## Finding the biaxial strain in the (110) plane at which CuRh2Se4 (spinel) reaches a target volume per atom

At which biaxial strain in the (110) plane does the volume per atom of CuRh2Se4 (spinel) reach 20.015 Å³, within 0.010 Å³? Runs with CHGNet 0.3.0 in the chgnet package answer this. The choice is limited to -1, -0.5, 0, +0.5 and +1 %, since calculations are possible at these settings and at no others.

First, 0 %: the run gives 20.087 Å³. It is known that stretching a crystal usually gives it more volume. Because the current value is too high, the next run used −0.5 % and obtained 20.044 Å³. By a straight line through the last two runs, the target lies at about −0.84 %. Taking the nearest setting, −1 %, the result is 19.994 Å³. No available setting meets the tolerance. The target of 20.015 Å³ falls between the results of the adjacent settings −1 % and −0.5 %, with −1 % the closer at 19.994 Å³. By linear interpolation the target would be reached at about −0.79 %.